We wish to determine the strain along [1-100] under uniaxial stress that brings the mean nearest-neighbour distance of Zr2Hf3N5 (R-3m) to 2.238 Å, to within 0.001 Å. The calculations are made in VASP with r2SCAN. It should be kept in mind that runs are possible at -2, -1, 0, +1 and +2 % and at no other settings.

Our starting point is 0 %, which gives 2.247 Å. The value so far is too high. We know that stretching a crystal usually moves its atoms apart, so the next setting to try is −1 %. It gives 2.238 Å. Since this value is close enough to the target of 2.238 Å, the search is complete. It took two runs.